Searching crystals of space group P-6m2 that contain nitrogen for a target density

In this example we had 15 crystals of space group P-6m2 that contain nitrogen and wanted to find one with a density of 9.23 g/cm³, within 0.40 g/cm³. We calculated the density with LDA in VASP 6.6.1, one candidate at a time. For every candidate, the mean atomic mass was known in advance. It is given in the table below.

```
candidate,mean atomic mass (u)
HfTaN2,96.9
ZrTaN2,75.0
ScAlN2,25.0
TaCu2BrN2,69.3
Nb3Cr2N5,45.3
TaMoN2,76.2
HfVN2,64.4
YAlN2,36.0
Hf2Nb3N5,70.6
HfTi3N4,47.3
Nb2VN3,46.5
W3MoN4,87.9
Zr3HfN4,63.5
TiTaN2,64.2
InBAsN,53.6
```

Our choice was guided by earlier results for crystals of space group P-6m2 that contain nitrogen. In those, a higher mean atomic mass had mostly come with a higher density.

The first candidate was Nb3Cr2N5, and its density came out as 7.96 g/cm³. We were below the target. Following the rule of thumb, we tried InBAsN, whose mean atomic mass of 53.6 u is higher. The result was 5.01 g/cm³. Here the rule of thumb failed: the result for InBAsN was further from the target than before. Other things besides the mean atomic mass played a part, so we went on. Since the value was too low, the next candidate needed a higher mean atomic mass. We took TaMoN2 (76.2 u), which gave 12.61 g/cm³. From a linear estimate through the last two points, the target lay near a mean atomic mass of 66.1 u. The nearest candidate left was HfVN2, with 64.4 u. Its result was 11.05 g/cm³. The result was above the target. We therefore picked Zr3HfN4, with a lower mean atomic mass of 63.5 u, and got 9.19 g/cm³. The value lay within the tolerance, so this crystal was the one, and the search was complete after five runs.